## Finding the thickness of a film with (110) faces that gives GaN (zinc blende) the wanted minimum direct gap

We want to find the thickness of a film with (110) faces at which GaN (zinc blende) has a minimum direct gap of 1.78 eV, give or take 0.01 eV. To find it, we run PBEsol in Quantum ESPRESSO. We can only run the calculation at a fixed set of settings, namely 6.4, 7.9, 9.5 and 11.1 Å.

Starting at 9.5 Å, the result is 1.66 eV. That's under the target, and a single run doesn't show the direction. So we try 6.4 Å, and that gives 1.78 eV. That meets the target of 1.78 eV within the tolerance. The search took two runs in total.